A crystal with the wanted maximum zone-centre phonon frequency without LO shift among crystals that contain sulfur

Goal: find a crystal among 16 crystals that contain sulfur with a maximum zone-centre phonon frequency without LO shift of 652 cm⁻¹ ± 20 cm⁻¹. Each candidate gets its own r2SCAN+D3(BJ) run in GPAW 26.7.0.

Here is the volume per atom for each candidate, taken from earlier calculations.

| candidate | structure | volume per atom (Å³) |
|---|---|---|
| Zn4TeS3 | P3m1 | 21.191 |
| MoTeS | R3m | 20.981 |
| In4Se3S | P3m1 | 28.487 |
| SnS2 | CdI2 type | 22.950 |
| In2SeS | R3m | 27.728 |
| Al2SeS | P-3m1 | 23.324 |
| Ga2CS | R3m | 16.090 |
| BPS4 | I222 | 21.580 |
| Bi2TeS2 | R-3m | 28.715 |
| HfS2 | CdI2 type | 22.228 |
| Zn3HgSe2S2 | P3m1 | 22.288 |
| BaNa2S2 | P-3m1 | 26.682 |
| LiInS2 | I-42d | 22.395 |
| HfTiS4 | P-3m1 | 20.710 |
| W2Te2SeS | P3m1 | 22.075 |
| Al2SeS | P-6m2 | 23.280 |

The choice leans on earlier results for crystals that contain sulfur, where a larger volume per atom has mostly meant a lower maximum zone-centre phonon frequency without LO shift.

1. I started with In2SeS, which gives a maximum zone-centre phonon frequency without LO shift of 270 cm⁻¹.
2. That's too low, so next is a crystal with a smaller volume per atom: HfTiS4, at 20.710 Å³. It gives 367 cm⁻¹.
3. The result is below the target, so the next candidate should have a smaller volume per atom. Ga2CS has 16.090 Å³ and comes out at 664 cm⁻¹.

So this crystal is the one, and no further candidates need checking.